Our goal here: a mean nearest-neighbour distance of 2.0055 Å for ScNbO4 (P-4m2), within 0.0009 Å, by choosing the right pressure. All runs are done with PBE in VASP. Runs can only be done at the following settings: 0, 5, 10, 15 and 20 GPa.

Our starting point is 0 GPa, with a result of 2.0147 Å. The result so far is too high. Since pressure usually brings the atoms closer together, the next run uses 5 GPa, which gives 2.0098 Å. Fitting a straight line to the last two points gives about 9.4 GPa. The closest setting we can use is 10 GPa, with a result of 2.0051 Å. This value is close enough to the target, and we stop after three runs.